## Tuning the mean nearest-neighbour distance of CaZrPd4Bi2 (R-3m) through the biaxial strain in the (0001) plane

At which biaxial strain in the (0001) plane does the mean nearest-neighbour distance of CaZrPd4Bi2 (R-3m) come to 2.7604 Å, within 0.0008 Å? This is answered with calculations using PET-MAD-S 1.6 in UPET 0.3.1. At settings other than 0, +0.5, +1 and +1.5 %, no runs could be done.

The first run, at 0 %, gives 2.7719 Å. With the first run at the limit of the range and its value too high, only the settings on the far side were left to try. +0.5 % came next and gave 2.7671 Å. A straight line through the last two runs reaches the target at about +1.20 %. The nearest available setting is +1 %, which gives 2.7628 Å. From a straight line through the last two runs, the target should be reached near +1.28 %. The run at +1.5 %, the nearest available setting, gives 2.7589 Å. The search ended without a match. Between the adjacent settings +1 % and +1.5 % the result passes 2.7604 Å, but neither setting is within the tolerance. The best is +1.5 %, with 2.7589 Å, and a straight line between the two points reaches the target at about +1.31 %.